We look for the biaxial strain in the (11-20) plane at which Y2Sc4InN7 (R3m) has a density of 5.376 g/cm³, within 0.010 g/cm³. All runs use PET-MAD-S 1.6 in UPET. At present, runs can be done only at 0, +1, +2 and +3 %.

The first result, at 0 %, is 5.455 g/cm³. It is known that stretching a crystal usually lowers its density. With the value too high, the next setting is +2 %, and it gives 5.289 g/cm³. The last two runs, joined by a straight line, point to about +1.0 %. The nearest setting available is +1 %, which gives 5.371 g/cm³. The result meets the target of 5.376 g/cm³ within tolerance, and the search is complete.